Which of 8 crystals of space group Cmm2 has a minimum direct gap of 2.48 eV, within 0.07 eV? The minimum direct gap is calculated with PBEsol in SIESTA, one candidate at a time. The structures used here were relaxed with r2SCAN in advance. Each candidate's mean atomic mass is known beforehand, as listed below.

```
candidate,mean atomic mass (u)
Hf2SiSnO8,52.6
Mg2BiSb3O12,45.3
Hf2SiGeO8,48.8
Mg2TaSb3O12,43.7
ZrHf2SiO8,50.4
Ba3ZrTi2O9,49.5
Hf2TiSiO8,46.7
Mg2Sb3AsO12,37.8
```

Guide for crystals of space group Cmm2, from earlier results: a higher mean atomic mass mostly comes with a larger minimum direct gap. The search starts with Mg2Sb3AsO12, which gives 0.91 eV. The result falls short, so the search moves to a higher mean atomic mass: Hf2TiSiO8 (46.7 u) yields 2.01 eV. Joining the last two results by a straight line points to a mean atomic mass of about 50.5 u. Among the rest, ZrHf2SiO8, at 50.4 u, is closest. Its result is 2.46 eV. That matches the target of 2.48 eV, so this is the crystal sought. The search ends after three runs.